## Determination of the pressure that yields a target density in AlAuTeSe (P4mm)

The aim is to identify the pressure for which AlAuTeSe (P4mm) exhibits a density of 7.99 g/cm³ within 0.04 g/cm³. The calculations employ r2SCAN as implemented in VASP 6.6.1. Calculations could be carried out only at 0, 2, 4 and 8 GPa.

We begin at 2 GPa, which gives 8.20 g/cm³. The value obtained so far is too high. Since pressure raises the density, the next run used 0 GPa, which gave 7.99 g/cm³. The result agrees with the target of 7.99 g/cm³ within the tolerance, which concludes the search.